This entry searches 11 crystals of three elements for a band gap of 0.5 eV within 0.1 eV. Each candidate is calculated in turn with r2SCAN in GPAW 26.7.0. Before these calculations, all structures had been relaxed with PBEsol.

Each candidate with its known mean atomic mass:

| candidate | structure | mean atomic mass (u) |
|---|---|---|
| Rb4PCl | P-6m2 | 68.0 |
| AgPd2Sn | Heusler | 109.9 |
| Al4SeS3 | Pm | 35.4 |
| Al2CoRu | P4/mmm | 53.5 |
| LiNbO3 | C2/m | 29.6 |
| LaH2F | P6/mmm | 40.0 |
| Rh2SbSe8 | P-1 | 87.2 |
| LaFeO3 | R-3c | 48.6 |
| Y3TaO7 | Cmme | 50.9 |
| Li2MnF6 | P4_2/mnm | 20.3 |
| Li2CuO2 | Immm | 21.9 |

Earlier results for crystals of three elements show that those with a higher mean atomic mass mostly have a smaller band gap. This trend guides the choice of candidates, and it applies only to crystals of three elements. The search begins with LiNbO3, whose band gap comes out at 4.1 eV. The result exceeds the target. Next is Rh2SbSe8, whose mean atomic mass is higher at 87.2 u, and it gives 0.0 eV. The result falls short of the target. Next is Rb4PCl, whose mean atomic mass is lower at 68.0 u, and it gives 0.5 eV. The value lies within the tolerance, so this crystal is the answer to the search.